## Searching crystals that contain rubidium for a chosen bulk modulus

Among 10 crystals that contain rubidium, which one has a bulk modulus of 22.66 GPa (within 0.60 GPa)? We compute candidates singly with rev-vdW-DF2 in CP2K 2026.2. From earlier calculations we already know the volume per atom of every candidate. The table collects these values.

| candidate | volume per atom (Å³) |
|---|---|
| CsRbCd2Br6 (Fm-3m) | 34.02 |
| CsRbPdIBr5 (Imm2) | 33.98 |
| Rb2Ca2BrCl5 (Cmmm) | 31.70 |
| Rb2Te (antifluorite) | 51.59 |
| RbF (rock salt) | 22.76 |
| Rb2Sr2I3Cl3 (Pmmm) | 43.79 |
| CsRbNaScF6 (P4/nmm) | 16.90 |
| Rb2Ge2I3Cl3 (Pmmm) | 35.89 |
| RbH (rock salt) | 26.68 |
| Rb2O (antifluorite) | 26.09 |

To choose candidates, we use a trend from earlier results: among crystals that contain rubidium, a larger volume per atom mostly comes with a lower bulk modulus. We start with Rb2Sr2I3Cl3, which gives 18.46 GPa. Since the value is too low, we choose CsRbCd2Br6, with a smaller volume per atom of 34.02 Å³, and obtain 28.25 GPa. Fitting a straight line to the last two results places the target at a volume per atom of about 39.60 Å³. Rb2Ge2I3Cl3, at 35.89 Å³, is the closest of those left, and its result is 22.96 GPa. The result satisfies the target 22.66 GPa, so the search ends here. It takes three runs.